Target: a lattice parameter a of 3.9777 Å ± 0.0020 Å for GaAlAs2 (R3m). Setting varied: pressure. Method: r2SCAN, run in VASP. Runs are possible only at the following settings: 0, 0.5, 1, 1.5 and 2 GPa.

The first run, at 0 GPa, gives 4.0119 Å. The result so far is too high. As pressure usually shortens the lattice parameters, the search moves to 1 GPa, which yields 3.9943 Å. A straight line through the last two runs reaches the target at about 1.94 GPa. The nearest available setting is 2 GPa, which gives 3.9779 Å. The target 3.9777 Å is met within the tolerance, and the search ends.